### Search over the biaxial strain in the (111) plane for a specified volume per atom in FeO (rock salt)

Target: a volume per atom of 9.247 Å³ for FeO (rock salt), within 0.006 Å³. The setting varied is biaxial strain in the (111) plane, and each run is carried out with LDA in CP2K 2026.2. The permitted settings are fixed at 0, +0.8, +1.6 and +2.4 %, and no other values can be requested.

The search begins with a run at +2.4 %. The result is 9.321 Å³.
At this point the result is too high. It is known that stretching a crystal usually gives it more volume, so the search moves to +1.6 %, obtaining 9.284 Å³.
A straight line through the last two runs reaches the target at about +0.80 %. The nearest available setting is +0.8 %, which gives 9.246 Å³.
With this value inside the tolerance, the workflow finishes.